## A target band gap among crystals that contain mercury

One of 12 crystals that contain mercury is to be found whose band gap is 1.709 eV, to within 0.070 eV. PBEsol+U calculations in VASP 6.6.1 treat one candidate at a time.

Table: volume per atom for each candidate, from earlier calculations.

```json
[
  {"candidate": "Mg2ZnHgTe4", "structure": "I-42m", "volume per atom (Å³)": 32.105},
  {"candidate": "HgS", "structure": "wurtzite", "volume per atom (Å³)": 25.523},
  {"candidate": "Mg2ZnHgTe2S2", "structure": "Fmm2", "volume per atom (Å³)": 26.778},
  {"candidate": "HgZnTe2", "structure": "P-4m2", "volume per atom (Å³)": 30.914},
  {"candidate": "Zn5HgS6", "structure": "P3m1", "volume per atom (Å³)": 19.404},
  {"candidate": "Mg2ZnHgS4", "structure": "I-42m", "volume per atom (Å³)": 22.125},
  {"candidate": "Mg2ZnHgTe3S", "structure": "Cm", "volume per atom (Å³)": 29.280},
  {"candidate": "HgPbS2", "structure": "P3m1", "volume per atom (Å³)": 29.610},
  {"candidate": "Mg2ZnHgTeS3", "structure": "Cm", "volume per atom (Å³)": 24.318},
  {"candidate": "Hg2SeS", "structure": "P3m1", "volume per atom (Å³)": 27.250},
  {"candidate": "HgSO4", "structure": "F-43m", "volume per atom (Å³)": 24.816},
  {"candidate": "Cd2HgSeS2", "structure": "Imm2", "volume per atom (Å³)": 26.164}
]
```

For crystals that contain mercury, a larger volume per atom has mostly gone with a smaller band gap in earlier results, and the choice follows this. Mg2ZnHgTe4 is calculated first and gives 1.060 eV. The value falls short of the target, so the choice moves to a smaller volume per atom. Mg2ZnHgTe3S (29.280 Å³) gives 1.020 eV. Mg2ZnHgTe3S does not follow the guide, as its result moved away from the target. So more than volume per atom matters, and the search continues. To raise the result, the next crystal has a smaller volume per atom: HgSO4, 24.816 Å³, giving 1.738 eV. That is the crystal we were looking for, found after three runs.